# Finding a crystal with a chosen maximum atomic spin moment among sheets that contain manganese

The aim is to find, among 10 sheets that contain manganese, one with a maximum atomic spin moment of 4.19 μB within 0.04 μB. Candidates are calculated one at a time with PBEsol in the unnamed plane-wave code.

The table below lists the mean nearest-neighbour distance for each candidate, taken from earlier calculations.

| candidate | mean nearest-neighbour distance (Å) |
|---|---|
| Mn2TeSe | 2.40 |
| MnCl2 | 2.51 |
| MnCrS2Br2 | 2.40 |
| MnSb2F12 | 1.92 |
| MnFeI4 | 2.80 |
| MnFeBr4 | 2.60 |
| MnFeCl4 | 2.45 |
| Mn2NiPtCl8 | 2.35 |
| MnNiCl4 | 2.40 |
| Mn2SbPSe6 | 2.41 |

Within sheets that contain manganese, earlier data show that crystals with a larger mean nearest-neighbour distance mostly also have a larger maximum atomic spin moment. This is used to direct the search.

The first candidate is MnNiCl4, whose maximum atomic spin moment comes out as 4.29 μB. This is too high, so a crystal with a smaller mean nearest-neighbour distance is taken next: Mn2NiPtCl8, whose mean nearest-neighbour distance is 2.35 Å. It gives 4.21 μB. This crystal is the one sought, and the search ends here.